Candidates for a given Drude plasma energy among crystals of space group R3m that contain nitrogen

The question addressed is which of 9 crystals of space group R3m that contain nitrogen has a Drude plasma energy of 4.485 eV, within 0.100 eV. The Drude plasma energy is calculated one candidate at a time with PBEsol in VASP.

Below, the candidates are listed together with their volume per atom, known from earlier calculations.

```
candidate  volume per atom (Å³)
TiVCN                      9.08
Zr3CN                     14.73
TiNbN2                    12.44
HfTiN2                    13.08
TiNbCN                    10.21
In2AsN                    21.28
ZrNbCN                    11.47
Hf3CN                     14.04
HfNbCN                    11.25
```

Among crystals of space group R3m that contain nitrogen, a larger volume per atom has mostly been found together with a lower Drude plasma energy in earlier results. The choice of the next candidate is guided by this.

1. A first calculation was made for TiVCN, giving 5.058 eV.
2. That is too high, so the next candidate should have a larger volume per atom: HfNbCN, with a volume per atom of 11.25 Å³. It gives 6.474 eV.
3. Contrary to the rule of thumb, HfNbCN gave a value further from the target, which shows that the volume per atom does not decide the matter alone. The search was then continued. Since the result was too high, Hf3CN was chosen next for its larger volume per atom of 14.04 Å³. A value of 3.145 eV was obtained.
4. According to a straight line through the last two results, a volume per atom of about 12.92 Å³ is needed. The nearest remaining candidate, HfTiN2 (13.08 Å³), gave 4.508 eV.

With 4.508 eV, HfTiN2 meets the target. In total, four runs were made.